Let's find which pressure brings the lattice parameter c of TaPtSe4 (C2/m) to 6.082 Å, within 0.006 Å. The calculations use LDA in SIESTA. Runs exist for 0, 1, 2, 3 and 4 GPa. Those are the only settings we can pick from.

The first run, at 0 GPa, gives 6.206 Å.

The current value is too high. It is known that pressure usually shortens the lattice parameters. Following that, the next setting is 1 GPa, with a result of 6.177 Å.

Using a straight line through the two latest runs, we'd expect the target at about 4.3 GPa. We run the nearest setting, 4 GPa, and get 6.086 Å.

That meets the target of 6.082 Å within the tolerance. The search took three runs in total.